### Biaxial strain in the (0001) plane and the maximum zone-centre phonon frequency without LO shift of W2Mo (CdI2 type)

We seek the biaxial strain in the (0001) plane at which W2Mo (CdI2 type) has a maximum zone-centre phonon frequency without LO shift of 193.1 cm⁻¹, within 1.0 cm⁻¹. The answer comes from PET-MAD-S 1.6 calculations in UPET. The available settings are -1.5, -0.75, 0, +0.75 and +1.5 %. No others can be used.

At 0 %, the first run yields 202.5 cm⁻¹. The value is too high. A single run gives no direction, so we try -1.5 %. The result is 211.9 cm⁻¹. A linear estimate from the last two runs points to about +1.50 %. We run the closest setting, +1.5 %, and get 192.5 cm⁻¹. This is close enough to the target of 193.1 cm⁻¹. The search stops here.

Each run is listed in the table below, in sequence.

```
strain (%)  max. phonon at Γ, no LO shift (cm⁻¹)
0                                          202.5
-1.5                                       211.9
1.5                                        192.5
```